## Search over pressure for a chosen lattice parameter a of BiSbSe3 (Cm)

The question for this entry: at which pressure does the lattice parameter a of BiSbSe3 (Cm) reach 14.33 Å, within 0.02 Å? We answer it with PBE+D3(BJ) calculations in VASP. The setup allows runs at 0, 1.5, 3, 4.5 and 6 GPa and at nothing in between.

A first calculation at 0 GPa yields 14.61 Å. The value so far is too high. Since pressure usually shortens the lattice parameters, the next setting to try is 3 GPa, which gives 14.33 Å. That is within the tolerance, so the search ends here.